Suppose we need a crystal with a longitudinal speed of sound of 3.0 km/s, within 0.1 km/s, from a set of 10 crystals that contain nitrogen. Calculations with PET-MAD-S 1.6 in UPET are done for one candidate after another. The mean atomic mass of each candidate is already known and is listed below.

```
candidate	mean atomic mass (u)
Y4Sc3InN8 (P2/m)	44.84
Nb4CN2 (I4/mmm)	58.81
ZrHfNbN3 (Imm2)	67.44
Zr4HfN5 (R-3m)	61.34
Hf5C2N3 (R-3m)	95.85
Au4IN (I-4m2)	154.80
TaNb2CN2 (C2)	67.80
GaAlN2 (P-4m2)	31.18
TiNbN2 (C2/m)	42.20
ScAlN2 (P-4m2)	24.99
```

The choice is guided by a trend seen in earlier results for crystals that contain nitrogen: a higher mean atomic mass mostly comes with a lower longitudinal speed of sound.

1. For TiNbN2, the first candidate, the result is 8.1 km/s.
2. Since the result is too high, we move to Au4IN, whose mean atomic mass of 154.80 u is higher. Its result is 3.0 km/s.

This crystal is the one we were looking for, found after two runs.